Among 14 crystals that contain titanium, the aim is to find one whose density of states near the Fermi level equals 0.697 states/eV per atom to within 0.030 states/eV per atom. Candidates are calculated one after another with PBEsol in Quantum ESPRESSO.

The mean nearest-neighbour distance of the candidates, as obtained in earlier calculations, is summarised in the following table.

```
candidate   structure  mean nearest-neighbour distance (Å)
HfTiN2           Pmmn                                2.150
TiMo3          P4/mmm                                2.702
TiTaPb2O6      P4/mmm                                2.133
TiAgPd2       Heusler                                2.708
TiAlW2         P4/mmm                                2.663
TiNb3N4         Pm-3m                                2.171
TiAlNi2       Heusler                                2.523
ZrHf2Ti2N5     I4/mmm                                2.170
Ti2V2Si3Ge       Pmm2                                2.499
Ti2NbCN2         P3m1                                2.124
TiGaP           P-62m                                2.517
TiRu6W         P4/mmm                                2.685
TiMo4N5          R-3m                                2.120
TiMo3           Pm-3n                                2.566
```

Earlier results for crystals that contain titanium show that those with a larger mean nearest-neighbour distance mostly have a higher density of states near the Fermi level. This guides the choice of candidates.

The search starts with Ti2NbCN2, whose density of states near the Fermi level comes out as 0.376 states/eV per atom. To raise the value, the next candidate is Ti2V2Si3Ge, with a larger mean nearest-neighbour distance of 2.499 Å. Its result is 0.647 states/eV per atom. A linear estimate from the last two results puts the target near a mean nearest-neighbour distance of 2.568 Å. The nearest remaining candidate is TiMo3 (Pm-3n) (2.566 Å), which yields 0.919 states/eV per atom. A straight line through the last two results places the target at a mean nearest-neighbour distance of about 2.511 Å. Of the remaining candidates, TiGaP comes closest with 2.517 Å, and it gives 0.703 states/eV per atom. This is the crystal that was looked for, and the search ends.